### Finding the thickness of a film with (110) faces that gives AlP (zinc blende) a chosen ionisation energy

We want to know the thickness of a film with (110) faces at which AlP (zinc blende) has an ionisation energy of 5.719 eV, to within 0.004 eV. The runs below were done with PBE in GPAW 26.7.0. Results can be looked up for the settings 3.9, 7.7, 11.6 and 15.5 Å, but not for any intermediate setting.

The search begins with a run at 3.9 Å. The result is 6.056 eV.

The first run was made at an extreme setting, and the result was above the target. Only one side of the range is left to try. With 7.7 Å the value is 5.778 eV.

Right direction, not far enough. The next run is at 11.6 Å, which gives 5.726 eV.

The last step went the right way but not far enough, so the next run is at 15.5 Å, further on. It gives 5.716 eV.

This is within tolerance: 5.716 eV at 15.5 Å. The search took four runs.